Task: find the pressure that gives YbZnS2 (R-3m) a lattice parameter a of 3.7243 Å, within 0.0050 Å. The answer comes from PBE calculations done in VASP 6.6.1. The available settings are 0, 2, 4, 6 and 8 GPa, and no others can be run.

The search starts at 0 GPa. The result is 3.8307 Å. The current result is too high, and pressure usually shortens the lattice parameters. The search therefore continues with 2 GPa, which gives 3.7998 Å. A straight line through the last two runs reaches the target at about 6.9 GPa. The nearest available setting is 6 GPa, which gives 3.7462 Å. Drawing a straight line through the last two results puts the target near 7.6 GPa. The next run is at 8 GPa, the nearest setting available, and gives 3.7233 Å. This is within the tolerance. The search is complete.